This search looked for the share of In replaced by Ga at which In3AsP2 (P4mm) had a volume per atom of 20.1 Å³, within 0.2 Å³. All runs used PBE in the unnamed code. The available settings were 0, 33.3, 66.7 and 100 %, and no runs were made at other values.

Starting at 100 %, the calculation returned 18.6 Å³. The opening run sat at one end of the range of settings, and its result was too low. That left settings on one side only, and the run at 66.7 % that followed gave 20.1 Å³. This was close enough to the target, and we stopped the search at that point.